Which of the crystals of four elements has the wanted effective hole mass

Among 13 crystals of four elements, we look for one with an effective hole mass of 1.4 mₑ ± 0.1 mₑ. Candidates are calculated one by one with r2SCAN in GPAW 26.7.0. From earlier calculations, the candidates have the following minimum direct gaps:

| candidate | structure | minimum direct gap (eV) |
|---|---|---|
| Sr2TiPbO6 | Fm-3m | 2.461 |
| Mg3Zn3In4N8 | C2 | 0.303 |
| Ba2ZrSnO6 | Fm-3m | 4.814 |
| HfSiSn2O8 | Pmmm | 2.413 |
| Mg3Hg3Te5Se | P3m1 | 0.721 |
| SrCaZr2O6 | I-42m | 4.346 |
| LaLuAl2O6 | Pm | 2.837 |
| Y2AlIn3N6 | Cm | 1.009 |
| InCdS2Cl | P2/m | 1.195 |
| BaZr2PbO6 | Amm2 | 4.352 |
| NaCNO | R3m | 5.181 |
| K2SnPbCl6 | P4/mmm | 1.443 |
| YScAl4N6 | Cm | 2.140 |

Earlier results for crystals of four elements show that those with a larger minimum direct gap mostly have a larger effective hole mass. This guides the choice.

For LaLuAl2O6, the first candidate, the effective hole mass is 1.7 mₑ. The result is above the target. A smaller minimum direct gap is needed, so HfSiSn2O8 (2.413 eV) comes next and gives 2.1 mₑ. Here the rule of thumb fails: HfSiSn2O8 moved the result away from the target. Minimum direct gap is not the whole story. The search goes on. Since the value is too high, the next candidate has a smaller minimum direct gap: Mg3Hg3Te5Se, with 0.721 eV. Result: 0.2 mₑ. Linear estimate from the last two results: minimum direct gap about 1.790 eV. The nearest remaining candidate, K2SnPbCl6 at 1.443 eV, gives 0.1 mₑ. K2SnPbCl6 moved the result away from the target, against the rule of thumb. So minimum direct gap is not all that counts. The search continues. To raise the result, the next crystal has a larger minimum direct gap: YScAl4N6, 2.140 eV, giving 1.4 mₑ. The search is over: this is the crystal sought. Total: five runs.